Search over 13 crystals of three elements. Target maximum zone-centre phonon frequency without LO shift: 1036.49 cm⁻¹ within 30.00 cm⁻¹. Each candidate is a separate PBEsol calculation in the unnamed code. Each candidate's mean atomic mass is known in advance:

| candidate | structure | mean atomic mass (u) |
|---|---|---|
| MnNiSb | half-Heusler | 78 |
| NbSbO4 | Pnna | 46 |
| LuTlSe2 | R-3m | 134 |
| GaRh3Ge2 | P6/mmm | 87 |
| SrCa4O5 | C2/m | 33 |
| HfTaC2 | R-3m | 96 |
| ZnBeTe2 | I-42d | 82 |
| MgZn3O4 | Cm | 36 |
| Sc2Si2O7 | P2_1/m | 23 |
| LaGa3Pd2 | P6/mmm | 93 |
| MgCdTe2 | P-4m2 | 98 |
| InNiSn | I4/mmm | 97 |
| MoSiGe | F222 | 66 |

Earlier results for crystals of three elements show a trend. Those with a higher mean atomic mass mostly have a lower maximum zone-centre phonon frequency without LO shift. This guides the choice of the next candidate. Candidate 1 is HfTaC2. The calculated maximum zone-centre phonon frequency without LO shift is 711.32 cm⁻¹. The result is below the target. MoSiGe has a lower mean atomic mass (66 u) and is tried next. It gives 362.33 cm⁻¹. MoSiGe went the wrong way. So the mean atomic mass alone does not decide the result. The search continues. As the value is below the target, Sc2Si2O7 is chosen next for its lower mean atomic mass of 23 u, and it gives 1034.79 cm⁻¹. This crystal fits. The search is complete after three runs.